The task is to pick out, among 12 crystals of space group Cmcm, one with a maximum zone-centre phonon frequency without LO shift of 260.64 cm⁻¹, within 20.00 cm⁻¹. Each candidate is calculated in turn with PET-OMat-S in UPET 0.3.1.

Each candidate comes with a known mean atomic mass, collected in the table below.

| candidate | mean atomic mass (u) |
|---|---|
| YSi | 58.5 |
| Ge3Sn | 84.1 |
| HgPdSi2 | 90.8 |
| WSiGe | 94.9 |
| ScCrGe2 | 60.6 |
| Fe2CoNi | 57.3 |
| VB | 30.9 |
| LiSb2 | 83.5 |
| LaAu | 167.9 |
| YMn2GeC | 56.7 |
| Sc2AlN3 | 26.5 |
| TaCoCu | 101.1 |

The choice is guided by a trend seen in earlier results for crystals of space group Cmcm: those with a higher mean atomic mass mostly have a lower maximum zone-centre phonon frequency without LO shift. The search starts with Fe2CoNi, which gives 286.48 cm⁻¹. That is too high, so the next candidate should have a higher mean atomic mass: ScCrGe2, with 60.6 u. It gives 394.50 cm⁻¹. With ScCrGe2, the value went the wrong way, which shows that the mean atomic mass is not the only thing that matters. Even so, the search carries on. Being too high, the result points towards a higher mean atomic mass, so Ge3Sn is tried next. Its mean atomic mass is 84.1 u, and it yields 256.42 cm⁻¹. With that, the target of 260.64 cm⁻¹ is met within the tolerance, and the search has found its crystal after three runs.